Using PBE+D3 in CP2K, the biaxial strain in the (001) plane was adjusted from run to run to bring the band gap of C (diamond) to 4.20 eV, within 0.02 eV. The available settings are limited to -3, -2, -1 and 0 %.

Run 1 is at 0 % and gives 4.27 eV. The first run used a setting at one end of the available range, and its value was too high. Only settings on one side therefore remain, and the next is -2 %, which gives 4.02 eV.

Drawing a straight line through the last two results puts the target near -0.6 %. At -1 %, the nearest setting available, the value is 4.15 eV. Neither -1 % nor 0 % gives a result within the tolerance, although 4.20 eV lies between them. Of the two, -1 % is nearer, with 4.15 eV. A linear estimate between the two results puts the target at about -0.6 %.